### Finding the strain along [0001] under uniaxial stress that gives ZnSiO3 (R32) a chosen mean nearest-neighbour distance

Calculations with rigid-ion Morse in LAMMPS seek the strain along [0001] under uniaxial stress at which the mean nearest-neighbour distance of ZnSiO3 (R32) equals 1.852 Å, within 0.001 Å. Runs can be made at 0, +1.2, +2.4 and +3.6 % only.

The first run, at +3.6 %, gives 1.866 Å.

The result so far was too high. Since stretching a crystal usually moves its atoms apart, the next run used +2.4 %. It gave 1.861 Å.

A linear estimate from the last two runs puts the target near +0.2 %. The closest setting is 0 %, which gives 1.853 Å.

The value is within the tolerance of the target, so the search stopped.